## A search among cadmium-doped crystals for a given change in volume per atom

The aim is to find, among 13 cadmium-doped crystals, one whose change in volume per atom is 3.224 % within 0.100 %. Candidates are done one at a time, with r2SCAN in VASP.

Earlier calculations provide the distance to the site's neighbours of every candidate. The table shows them.

| candidate | crystal structure | defect | mean distance to neighbours (Å) |
|---|---|---|---|
| Ga6SbAs5 | P31m | Cd-doped, cell of 36 atoms | 2.6025 |
| GaInAs2 | Cm | Cd-doped, cell of 24 atoms | 2.6096 |
| MgZnAg6 | P4/mmm | Cd-doped, cell of 32 atoms | 2.9274 |
| AlN | wurtzite | Cd-doped, cell of 36 atoms | 2.1715 |
| Al2InN3 | P3m1 | Cd-doped, cell of 36 atoms | 2.2410 |
| MgCO3 | R-3c | Cd-doped, cell of 40 atoms | 2.2653 |
| LiAl2Rh | Heusler | Cd-doped, cell of 32 atoms | 2.6629 |
| In4As3P | P-4m2 | Cd-doped, cell of 32 atoms | 2.6101 |
| AlGa3SbAs3 | Pm | Cd-doped, cell of 32 atoms | 2.6458 |
| GaInSb2 | R3m | Cd-doped, −1.5% biaxial strain in the (0001) plane, cell of 28 atoms | 2.7817 |
| Al2Ga3InP6 | Pmm2 | Cd-doped, cell of 24 atoms | 2.5303 |
| InCuTeS | R3m | Cd-doped, cell of 28 atoms | 2.7362 |
| GaB2As3 | P3m1 | Cd-doped, cell of 48 atoms | 2.4736 |

Earlier results on cadmium-doped crystals give a trend. Where the distance to the site's neighbours is larger, the change in volume per atom is mostly smaller. The choice of candidate follows it. The first calculation, for Cd-doped MgZnAg6, gives 0.414 %. That is too low. The next candidate has a smaller distance to the site's neighbours. It is Cd-doped GaB2As3, at 2.4736 Å, and it gives 2.814 %. This is below the target. A candidate with a smaller distance to the site's neighbours is needed, and Cd-doped MgCO3 (2.2653 Å) is chosen. It gives 3.259 %. Its value meets the target of 3.224 %. This is the crystal that was looked for.